Tuning the band gap of MoTeSe (P-3m1) through the number of layers

The aim of this part of the work was to locate the number of layers for which the band gap of MoTeSe (P-3m1) equals 0.57 eV within a tolerance of 0.05 eV. The calculations were carried out with PBE+D3(BJ) in GPAW. Since runs are possible only at 1, 2, 3 and 4 layers, the answer is restricted to these values.

The search started from 3 layers, which gives a value of 0.43 eV. The result lies below the target. Because one run alone does not indicate the direction of change, we carried out a second calculation at 4 layers, which yields 0.42 eV. The value moved away from the target with the last step, so a run on the opposite side, at 2 layers, was carried out and gives 0.57 eV. This is close enough to the target of 0.57 eV to fall within the tolerance, which ended the search.